## Crystals that contain europium: locating a target maximum atomic spin moment

Which of 11 crystals that contain europium has a maximum atomic spin moment of 6.81 μB, within 0.01 μB? Candidates are calculated one after another with PBE+U in VASP 6.6.1.

The table lists the volume per atom for each candidate, known from earlier calculations.

| candidate | structure | volume per atom (Å³) |
|---|---|---|
| Eu3Al2As4 | C2/c | 26.8 |
| Na4Eu2GeAs4 | Cc | 27.3 |
| Eu2Rh3Pb5 | Cmc2_1 | 24.7 |
| EuCo4Sn6 | I-42m | 19.7 |
| Eu2AlFeF9 | P2_1 | 14.2 |
| EuSiAs | Pnma | 26.5 |
| Eu5Ge5Pb | P-6m2 | 27.9 |
| EuPtSb | Pnma | 24.3 |
| Eu5Au2Bi | I4/mcm | 33.6 |
| Eu2Cd2Co12Ni3 | R-3m | 13.8 |
| EuY2Ga6Ni9 | P6/mmm | 15.3 |

Within crystals that contain europium, earlier results link a larger volume per atom to a larger maximum atomic spin moment in most cases, which guides the choice of candidates.

The first candidate is EuSiAs, with a maximum atomic spin moment of 6.72 μB.

Since the result falls short of the target, Eu5Au2Bi follows, its volume per atom being larger at 33.6 Å³. The result is 6.81 μB.

After two runs, Eu5Au2Bi is found to meet the target with a result of 6.81 μB.